At which strain along [100] under uniaxial stress does the mean nearest-neighbour distance of WP (Pnma) come to 2.4582 Å, within 0.0006 Å? Calculations with PET-MAD-S 1.6, carried out in UPET, are used to answer this. The settings for which runs can be made are limited to -1, -0.5, 0, +0.5 and +1 %. Values between or beyond these cannot be calculated.

The initial calculation at 0 % yields 2.4523 Å. It is known that stretching a crystal usually moves its atoms apart. As the value so far is too low, the next setting lies on the side this indicates, and the run at +0.5 % gives 2.4550 Å.

Drawing a straight line through the last two points puts the target near +1.09 %. The next run is therefore made at +1 %, the nearest available setting, and gives 2.4578 Å. The result agrees with the target of 2.4582 Å within the tolerance, so the search is complete after three runs.